Using PBEsol in VASP 6.6.1, we look for the biaxial strain in the (001) plane at which the volume per atom of LiGa2Pd (Heusler) equals 14.12 Å³ to within 0.01 Å³. We can run the calculation at 0, +0.8, +1.6 and +2.4 %, and at no other setting.

The first run, at 0 %, gives 14.07 Å³.

The result so far is too low, and stretching a crystal usually gives it more volume. On that basis the search continues with +0.8 %, which returns 14.12 Å³. This meets the target of 14.12 Å³ within the tolerance, so no further runs are needed.